The target is a band gap of 2.0 eV, within 0.2 eV, among 9 crystals of space group P3m1 that contain nitrogen. The band gap is obtained for one candidate at a time from HSE06 calculations in VASP 6.6.1. Prior to these calculations, all structures were relaxed with r2SCAN.

The known mean atomic masses of the candidates are listed in the table below.

```
candidate  mean atomic mass (u)
ScAl3N4                   22.74
Al5BN6                    19.15
Al5In3N8                  36.96
In8P7N                    71.84
Sc5In3N8                  42.58
InBSbN                    65.35
YSc3In4N8                 49.69
AlGa2PN2                  37.57
GaInN2                    53.14
```

Within crystals of space group P3m1 that contain nitrogen, earlier results show a smaller band gap mostly accompanying a higher mean atomic mass, which guides the selection. A first calculation for InBSbN yields 0.0 eV. This is too low, so a crystal with a lower mean atomic mass is taken next: YSc3In4N8, whose mean atomic mass is 49.69 u. It gives 1.9 eV. This crystal is the one looked for, and no further candidates need to be examined.